We look for the biaxial strain in the (100) plane at which the maximum zone-centre phonon frequency without LO shift of InPS4 (I-4) reaches 548.45 cm⁻¹, within 0.70 cm⁻¹, and answer this with r2SCAN calculations in the unnamed plane-wave code. At present the workflow accepts just the settings -1.5, -0.75, 0, +0.75 and +1.5 %.

The first run, at +0.75 %, gives 545.92 cm⁻¹.

Since the value is too low and one point gives no direction, we make a second run at 0 %. It yields 546.63 cm⁻¹.

A linear estimate from the last two runs puts the target near −1.92 %. We run the nearest available setting, −1.5 %, and get 553.10 cm⁻¹.

Drawing a straight line through the last two results, we expect the target at about −0.42 %. The closest setting we can use is −0.75 %, which gives 550.33 cm⁻¹.

Neither −0.75 % nor 0 % reaches the tolerance, although 548.45 cm⁻¹ lies between their results. The search therefore stops with 0 % as the nearest setting, giving 546.63 cm⁻¹, and estimates by a straight line that the target falls at about −0.37 %.